Screening crystals of space group Pm by longitudinal speed of sound

Among 12 crystals of space group Pm, we want one whose longitudinal speed of sound is 7.35 km/s, within 0.10 km/s. The longitudinal speed of sound is calculated for each candidate in turn, with PET-OMat-S in UPET.

For each candidate, the mean nearest-neighbour distance from earlier calculations is listed below.

```
candidate,mean nearest-neighbour distance (Å)
Fe2TeSe3,2.397
GaIn3Sb2AsP,2.600
VCo8Si2Ge,2.342
ZrNiPt2Si4,2.439
ZnHg5Se5S,2.614
GaAuTeS,2.489
Ni2Pd2Si3Ge,2.374
MgZnCd2Se4,2.565
CoNi6IrSi4Ge4,2.334
Nb2W3C2N3,2.207
Mg3ZnCdTe5,2.775
Si3Ge8C,2.294
```

The choice is guided by earlier results for crystals of space group Pm, where a larger mean nearest-neighbour distance usually came with a lower longitudinal speed of sound.

1. Starting with Fe2TeSe3, we get a longitudinal speed of sound of 5.64 km/s.
2. That is too low, so we move to a crystal with a smaller mean nearest-neighbour distance: Nb2W3C2N3, at 2.207 Å. It gives 7.32 km/s.

So this is the one, and the search ends here.